Target: a Debye temperature of 237.9 K, within 8.0 K. Candidates: 9 crystals that contain lanthanum. Method: PET-MAD-S 1.6 in UPET, one crystal per run.

The table below gives the known mean atomic mass of each candidate.

```
candidate,structure,mean atomic mass (u)
Ca3La3Pb2,R-3m,118.9
La2Au2GePb,P3m1,158.6
Li4La4SiGe5,Cm,69.6
LaCd,CsCl type,125.7
LaAlInN3,P3m1,53.8
LaPd3Se4,Pm-3n,96.8
La4MgZn3,Im-3m,97.0
LaSc2S4Br,P4/mmm,54.6
LaYB4C4,P4/m,31.9
```

In earlier results for crystals that contain lanthanum, candidates with a higher mean atomic mass mostly showed a lower Debye temperature. That trend guides the selection here. The first candidate is LaAlInN3, and its Debye temperature comes out at 381.9 K. Since the value is too high, the next choice is LaPd3Se4, whose mean atomic mass of 96.8 u is higher. It yields 238.1 K. This is close enough to the target, and the search among the candidates ends here after two runs.